Among 14 crystals of space group Cm, we search for one with an effective electron mass of 0.281 mₑ within 0.030 mₑ, calculating each candidate separately with vdW-DF-cx in SIESTA 5.4.2. Earlier calculations give the following values of band gap for the candidates.

| candidate | band gap (eV) |
|---|---|
| Cs2Y2Hg2Se3S3 | 1.735 |
| Mg2ZnCdSe4 | 1.504 |
| AlGa2SbAs2 | 0.424 |
| AlGa2As2P | 1.174 |
| Cd4TeSe3 | 0.466 |
| CaSn3O4 | 1.077 |
| MgZn5O6 | 1.256 |
| Sc2AlGaO6 | 3.814 |
| Al8Sb3As5 | 0.816 |
| Sc2HfGeO7 | 4.358 |
| AlGaIn2O6 | 1.647 |
| Cd3TeSeS | 0.525 |
| Mg2ZnHgTe4 | 1.099 |
| Cd2TeSe | 0.576 |

The next candidate was chosen using a trend from earlier results for crystals of space group Cm: a larger band gap mostly goes with a larger effective electron mass.

The first calculation, for Cd2TeSe, gives 0.060 mₑ. This is too low, so a crystal with a larger band gap is next: MgZn5O6, whose band gap is 1.256 eV. It gives 0.195 mₑ. A straight line through the last two results suggests a band gap near 1.689 eV. Of those remaining, AlGaIn2O6 (1.647 eV) is closest, and it gives 0.215 mₑ. Since the value is too low, the next candidate is Cs2Y2Hg2Se3S3, with a larger band gap of 1.735 eV. Its result is 0.265 mₑ. This crystal is therefore the one the search was looking for.